# Screening crystals of space group P2/m by effective electron mass

Among 10 crystals of space group P2/m, I looked for one with an effective electron mass of 0.73 mₑ, within 0.02 mₑ, calculating one at a time with r2SCAN in GPAW.

Earlier calculations already give the band gap of every candidate, listed below.

```
candidate  band gap (eV)
ZrHfRu2N4          0.567
CsKPtC2            0.811
AlInCu2O4          1.388
GaCdS2Cl           1.153
ZrHf2GeO8          3.186
ScCdS2Cl           1.599
HfCd4SnO8          1.529
Zr3SiO8            3.222
Y5InN6             1.079
LaYCu2O4           2.604
```

The guide here was a trend from earlier results for crystals of space group P2/m, in which a larger band gap mostly comes with a larger effective electron mass. The first candidate was LaYCu2O4, and its effective electron mass came out as 0.66 mₑ. The value was below the target. Going to a larger band gap meant ZrHf2GeO8, at 3.186 eV, which gave 0.57 mₑ. With ZrHf2GeO8, the value went the wrong way despite the rule of thumb. The band gap evidently isn't the whole story. With the result too low, Zr3SiO8 came next because of its larger band gap (3.222 eV). It gave 0.73 mₑ. This one fits, and the search ended after three runs.